# Fe3Ni3Pt (R3m) and the biaxial strain in the (0001) plane needed for a target in-plane stress

At which biaxial strain in the (0001) plane does the in-plane stress of Fe3Ni3Pt (R3m) reach 5.591 GPa, within 0.500 GPa? Calculations with PBE in VASP answer this. Each candidate setting must come from this list: -2.4, -1.2, +1.2 and +2.4 %.

We start at +2.4 % and obtain 6.566 GPa.
The value so far is too high. Since more stretching needs more tensile stress, the next run moves to −1.2 %, which gives −4.865 GPa.
The target sits somewhere between −1.2 % and +2.4 %. A run at +1.2 % returns 3.872 GPa.
The search ends without a match. Settings +1.2 % and +2.4 % sit next to each other and their results enclose the target of 5.591 GPa, but each falls outside the tolerance. The best available is +2.4 %, giving 6.566 GPa. Interpolating linearly between the two puts the target at roughly +2.0 %.